Target: a change in volume per atom of -2.313 % for CO2 (P6_222), within 0.200 %. Variable: pressure. Method: PBEsol in the unnamed code. The available settings are limited to 3, 6, 9 and 12 GPa.

The first run, at 9 GPa, gives -3.310 %. The value is too low, and one run does not show the direction. A second run at 6 GPa gives -2.261 %.

The result lies within tolerance. Total: two runs. The interpolated setting for exactly -2.313 % is about 6.15 GPa.